This section describes a search among 11 crystals that contain vanadium for a formation energy of -0.266 eV/atom, with a tolerance of 0.040 eV/atom. Calculations are performed with PET-OMAD-S in UPET 0.3.1, one candidate at a time. Known values of the mean atomic mass for the candidates are collected in the table below.

```
candidate        mean atomic mass (u)
ZrTiV2Si4 (Pm)                  44.16
VW2Si3 (Cm)                     83.81
Ca3VN3 (Cmcm)                   30.46
Ta4VC5 (I4/mmm)                 83.48
Hf2Ti3VN6 (Cm)                  52.96
TaNbVN3 (P3m1)                  61.14
Li3V3SeS5 (Cm)                  34.41
V3Ga3N8 (P-6)                   33.86
YV6Sn6 (P6/mmm)                 85.14
NbV2As (Ama2)                   67.43
VRe4 (Fmmm)                    159.16
```

In earlier results for crystals that contain vanadium, the formation energy is mostly higher when the mean atomic mass is higher. The selection of candidates is based on this. As the first candidate, Li3V3SeS5 is calculated, and its formation energy comes out as -1.150 eV/atom. This result is below the target, so a crystal with a higher mean atomic mass is taken next: VW2Si3, whose mean atomic mass is 83.81 u. It gives -0.311 eV/atom. From the last two results, a linear estimate points to a mean atomic mass of roughly 86.46 u. Among those left, YV6Sn6 is closest with 85.14 u. It returns -0.293 eV/atom. This is within the tolerance around the target of -0.266 eV/atom, so this crystal is the one sought. The search is ended after three runs.